For NbN (rock salt), find the pressure that gives a volume per atom of 10.577 Å³, within 0.007 Å³. Method PBEsol, program SIESTA 5.4.2. The settings are limited to 0, 1.5, 3 and 4.5 GPa.

At 1.5 GPa the result is 10.526 Å³. The value is too low. Since pressure lowers the volume per atom, the next setting is 0 GPa, which gives 10.576 Å³. The target of 10.577 Å³ is met within tolerance, so the search stops here.